**Minimum direct gap of ScInN2 (P4/mmm) as a function of strain along [001] under uniaxial stress**

Problem: at which strain along [001] under uniaxial stress does the minimum direct gap of ScInN2 (P4/mmm) reach 0.886 eV, within 0.009 eV? Calculations with PBEsol in Quantum ESPRESSO 7.5 answer this. The set of settings for which results can be obtained is limited to 0, +1, +2 and +3 %.

At 0 %, the first run yields 0.952 eV. The first run, made at the end of the available range, gave too high a value. This leaves the settings on one side only. Of these, +2 % is next, and it yields 0.865 eV. The target lies between the results at 0 % and +2 %, so the next run is at +1 %, between the two. It gives 0.909 eV. The search ends without a match. The neighbouring settings +1 % and +2 % give results on either side of 0.886 eV, and both lie outside the tolerance. The nearer of the two is +2 % (0.865 eV). Linear interpolation places the target at about +1.5 %.